Using Quantum ESPRESSO 7.5 with PBE+D3(BJ), we search for the shear strain between [11-20] and [0001] that gives Sb2Te2Se (R-3m) a mean nearest-neighbour distance of 2.979 Å, accepting any result within 0.001 Å of this value. Runs are available at 0, +0.75, +1.5 and +2.25 % and at no other setting.

Starting at +0.75 %, we obtain 2.985 Å. Because the value is too high and the direction of the change is not yet known, a second calculation is carried out at +2.25 %, giving 2.979 Å. Since this falls inside the tolerance, the search ends, after two runs in total.